The biaxial strain in the (111) plane that gives Ba2ZrPbO6 (Fm-3m) a chosen minimum direct gap

At which biaxial strain in the (111) plane does the minimum direct gap of Ba2ZrPbO6 (Fm-3m) reach 2.442 eV? A deviation of 0.020 eV is allowed. The runs use PBEsol in VASP. The settings at which a calculation may be performed are restricted to -2, -1, 0, +1 and +2 %.

A first calculation at 0 % gives 2.387 eV. The value is below the target. The direction is not yet known. A second run at +2 % gives 2.112 eV.

The last step went the wrong way. So the next run is on the other side, at −1 %. It gives 2.504 eV. Result: no setting fits. The neighbours −1 % and 0 % straddle the target of 2.442 eV. Both miss it by more than the tolerance. The closer value is 2.387 eV, for 0 %. A straight line between the two results reaches the target at about −0.5 %.